# Screening crystals of space group R32 that contain aluminium by elastic constant C44

Task: among 10 crystals of space group R32 that contain aluminium, find one with an elastic constant C44 of 38.51 GPa to within 4.00 GPa. Candidates are calculated one after another with PET-OMat-S in UPET. The table below gives the formation energy of each candidate, taken from earlier calculations.

| candidate | formation energy (eV/atom) |
|---|---|
| Al5Mo | −0.229 |
| Zr3Hf2Al | −0.117 |
| V2Al3As3 | −0.037 |
| Zr3Ta2Al | 0.063 |
| AlMo2N3 | −0.505 |
| Ti3Ta3Al2 | −0.179 |
| Ti3Al2Mo3 | −0.273 |
| Zr3Ti2Al | −0.072 |
| Ti3Al2W3 | −0.169 |
| Zr3Nb2Al | 0.032 |

In earlier results for crystals of space group R32 that contain aluminium, those with a higher formation energy mostly showed a lower elastic constant C44. So we lean on the formation energy when choosing.

1. Zr3Hf2Al goes first and gives 42.55 GPa.
2. The last result is above the target, so the search moves to a higher formation energy. Zr3Ti2Al, with −0.072 eV/atom, gives 38.45 GPa.

That matches 38.51 GPa within the tolerance, so this is our crystal.